Finding the pressure that gives Al4Ni5Cu3 (P3m1) the wanted lattice parameter c

Using SIESTA with PBEsol, I searched for the pressure at which the lattice parameter c of Al4Ni5Cu3 (P3m1) comes to 9.753 Å, within 0.010 Å. Calculations were possible at 0, 5, 10, 15 and 20 GPa, and at no other settings.

First run at 0 GPa: 9.911 Å. Pressure usually shortens the lattice parameters. Given that the value is too high, 5 GPa is the sensible next setting, and it gives 9.826 Å.

A straight line through the last two runs reaches the target at about 9.3 GPa. The nearest available setting is 10 GPa, which gives 9.751 Å. That meets the target of 9.753 Å within the tolerance. The search is finished.